## Finding the biaxial strain in the (001) plane at which Zr2HfTiO8 (C222) reaches a target band gap

The question here is the biaxial strain in the (001) plane at which the band gap of Zr2HfTiO8 (C222) comes to 2.88 eV, within 0.01 eV. It is answered by calculations with PBE in CP2K 2026.2. The crystal structures had been relaxed beforehand with PBEsol. Calculations can be done at -3, -2, -1 and 0 % and at no other setting.

At -2 %, the first run gives 2.94 eV. With the value too high and the direction unknown after one run, the next run is at -1 %. It yields 2.98 eV. A linear estimate from the last two runs puts the target at about -3.5 %. The nearest available setting, -3 %, gives 2.88 eV. With this value the target of 2.88 eV is met, and no further run is needed.